The question addressed is at which pressure the band gap of SnPbO3 (cubic perovskite) reaches 3.241 eV, within 0.030 eV. This is answered by G0W0@PBE calculations in VASP. Before the values were calculated, the structures were relaxed with r2SCAN. Only the settings 0, 2.5, 5 and 7.5 GPa are available for the runs.

A first run was made at 0 GPa, giving 2.635 eV. Since the first run, at an extreme setting, gave a value that was too low, the settings on one side only are left. The next run is made with 5 GPa, giving 3.059 eV.

Drawing a straight line through the last two results gives about 7.1 GPa for the target. At 7.5 GPa, the nearest setting available, 3.256 eV was found. As the target is reached within the tolerance, the search is stopped. Three runs were made in all.